Which pressure brings the band gap of MgZnCd2Te4 (Pm) to 1.349 eV? We accept anything within 0.020 eV. To find out, we run PBEsol in SIESTA. One point on the geometry. The structures come from an earlier relaxation with r2SCAN. Nothing between the listed points is computed. The available settings are 0, 1.5, 3, 4.5 and 6 GPa.

The first run is at 0 GPa. It gives 1.032 eV. At the extreme setting used first, the computed value is too low. The remaining settings lie on a single side, and 3 GPa is taken next. It gives 1.244 eV. A linear estimate from the last two points puts the target near 4.5 GPa. We run at 4.5 GPa, the closest available setting. That gives 1.335 eV. This meets the target 1.349 eV within the tolerance. No more runs are needed.